### A search among crystals of space group Pm-3m that contain nitrogen for a given Young's modulus

Which of 11 crystals of space group Pm-3m that contain nitrogen has a Young's modulus of 300.03 GPa, within 8.00 GPa? The Young's modulus is calculated with PET-OMat-S in UPET 0.3.1, one candidate at a time. Previously calculated values of volume per atom are as follows.

```json
[
  {"candidate": "Mn4N", "volume per atom (Å³)": 10.52},
  {"candidate": "GaCd3N", "volume per atom (Å³)": 20.20},
  {"candidate": "Mn3PdN", "volume per atom (Å³)": 12.20},
  {"candidate": "Mg3ZnN", "volume per atom (Å³)": 15.73},
  {"candidate": "Hf3SiN4", "volume per atom (Å³)": 11.53},
  {"candidate": "Fe4N", "volume per atom (Å³)": 10.82},
  {"candidate": "Ni3AgN", "volume per atom (Å³)": 11.15},
  {"candidate": "Ni3NCl3", "volume per atom (Å³)": 13.82},
  {"candidate": "Ca3SiN", "volume per atom (Å³)": 22.20},
  {"candidate": "Mg4N", "volume per atom (Å³)": 17.16},
  {"candidate": "Nb4CN3", "volume per atom (Å³)": 11.15}
]
```

As a guide, earlier data on crystals of space group Pm-3m that contain nitrogen show that the Young's modulus is mostly lower for those whose volume per atom is larger. For Fe4N, the first candidate, the Young's modulus comes out as 93.77 GPa. With the result too low, the search turns to a smaller volume per atom. Mn4N, with 10.52 Å³, gives 301.68 GPa. The search ends here, since this crystal meets the target within the tolerance.